**Search of crystals that contain lanthanum for a wanted Debye temperature**

Among 11 crystals that contain lanthanum, which one reaches a Debye temperature of 368.13 K, within 7.00 K? Candidates are calculated one by one with LDA in Quantum ESPRESSO.

The table lists the known mean atomic mass for each candidate.

```
candidate	structure	mean atomic mass (u)
La4As3P	Pm-3m	101.4
LaSn2Pb	P4/mmm	145.9
SrLa3	Cu3Au type	126.1
LaSc3As4	Pm-3m	71.7
La4PTe3	Pm-3m	121.2
LaP	rock salt	84.9
LaH2	fluorite	47.0
La4AsP3	Pm-3m	90.4
LaSnPb2	P4/mmm	168.0
La4SbAs3	Pm-3m	112.8
LaB6	Pm-3m	29.1
```

Going by earlier results for crystals that contain lanthanum, those with a higher mean atomic mass mostly have a lower Debye temperature. This guides which one to try.

For La4AsP3, the first candidate, the calculation gives 318.09 K. To bring the value up, LaP is next, as its mean atomic mass is lower (84.9 u). The result is 331.44 K. The value falls short, so the choice falls on LaSc3As4, which has a lower mean atomic mass of 71.7 u. It gives 364.15 K. Close enough: this is the crystal that was wanted.